### Finding the biaxial strain in the (001) plane that gives TaNb7C4N4 (C2) a chosen volume per atom

The question is this. At what biaxial strain in the (001) plane does the volume per atom of TaNb7C4N4 (C2) reach 11.12 Å³, within 0.02 Å³? We answer it with PBEsol calculations in SIESTA 5.4.2. The available settings are 0, +0.8, +1.6 and +2.4 %. No others can be run.

Run one, at 0 %, returns 11.02 Å³. The result so far is too low. Physics gives a guide here: stretching a crystal usually gives it more volume. Following it, we choose +1.6 % and obtain 11.24 Å³. From the last two runs, a linear estimate gives roughly +0.73 %. The closest setting we can use is +0.8 %. There the value is 11.13 Å³. The result falls within the tolerance. No further runs are needed.